We calculate the minimum direct gap of 10 crystals that contain zinc with LDA in Quantum ESPRESSO, one candidate at a time, until one comes within 0.1 eV of 2.5 eV. We started from structures that had been relaxed with r2SCAN. For every candidate the mean atomic mass is known in advance, as shown here.

\begin{tabular}{lrr}
\hline
candidate & structure & mean atomic mass (u) \\
\hline
MgZn3O4 & Pmc2\_1 & 35.56 \\
Zn4Te3Se & I-42m & 90.41 \\
ZnTe & R3m & 96.49 \\
HfZnAl2N4 & Pm & 44.23 \\
Zn2SeS & I-42d & 60.45 \\
V2Zn3O8 & Cmce & 32.77 \\
MgZn2Se2S & Imm2 & 57.51 \\
Zn3GaInO6 & R3m & 43.33 \\
TiZnO3 & R-3 & 32.25 \\
ZnCd4Se2S3 & R3m & 76.91 \\
\hline
\end{tabular}

Earlier results for crystals that contain zinc show that those with a higher mean atomic mass mostly have a smaller minimum direct gap. This guides which candidate to try next. First up is TiZnO3. The calculation gives a minimum direct gap of 3.0 eV. The result is above the target. Next is HfZnAl2N4, whose mean atomic mass is higher at 44.23 u, and it comes out at 2.5 eV. That matches 2.5 eV within the tolerance, so this crystal is the one, found after two runs.